Task: tune the biaxial strain in the (100) plane until Co2NiPdO4 (P2/m) has a volume per atom of 10.403 Å³, within 0.005 Å³. All runs are CHGNet 0.3.0 in the chgnet package. The available settings are limited to -2.25, -1.5, -0.75 and 0 %, and the answer must be sought among these.

First run at 0 %: 10.463 Å³. With the value too high and knowing that stretching a crystal usually gives it more volume, we step over to −1.5 %. That run gives 10.403 Å³. This falls within the tolerance of the target, and the search ends after two runs.